## Finding the biaxial strain in the (0001) plane that gives Ti5C2N3 (R-3m) the volume per atom we want

We want to find the biaxial strain in the (0001) plane at which Ti5C2N3 (R-3m) has a volume per atom of 9.688 Å³, give or take 0.020 Å³. To get there, we run GFN1-xTB in tblite. Keep in mind that the choices are -2, -1, 0, +1 and +2 %. We can't do a run at any other setting.

At 0 %, the result is 9.466 Å³. So far the result is too low. The physics helps here: stretching a crystal usually gives it more volume. Following that, we pick +2 %, which comes out at 9.691 Å³. That's within the tolerance of the target, so we can stop here. Interpolated between the runs, the setting for exactly 9.688 Å³ would be around +1.97 %.